## Finding the pressure that gives BP (wurtzite) a chosen mean nearest-neighbour distance

This example asks at which pressure the mean nearest-neighbour distance of BP (wurtzite) equals 1.929 Å, to within 0.001 Å. We answer it by calculations in VASP with r2SCAN. Calculations are available only at the following settings: 0, 2, 4 and 8 GPa.

The search begins at 0 GPa, where the result is 1.957 Å. The value so far is too high. Since pressure usually brings the atoms closer together, the next setting should lie on the side this indicates, so we try 2 GPa. It gives 1.950 Å. A straight line through the last two runs reaches the target at about 8.0 GPa. The nearest available setting is 8 GPa, which gives 1.929 Å. The result lies within the tolerance, so no further runs are needed.